Question: at which share of Te replaced by Se does the density of states near the Fermi level of HfVTe2S2 (single layer) reach 0.594 states/eV per atom, within 0.006 states/eV per atom? Calculations with rVV10 in VASP are used to find out. Structures used here were first relaxed at the r2SCAN level. Runs can be done only at 0, 25, 50, 75 and 100 %.

Run 1, at 0 %, yields 0.604 states/eV per atom. First run used the outermost setting, and the value was too high. That leaves settings on one side only. Next: 50 %, which gives 0.557 states/eV per atom. With the target bracketed by 0 % and 50 %, 25 % is tried and gives 0.576 states/eV per atom. Neighbouring settings 0 % and 25 % bracket 0.594 states/eV per atom, and neither result is within the tolerance. So no setting is found. 0 % comes closest with 0.604 states/eV per atom. Interpolating linearly gives about 9 % for the target.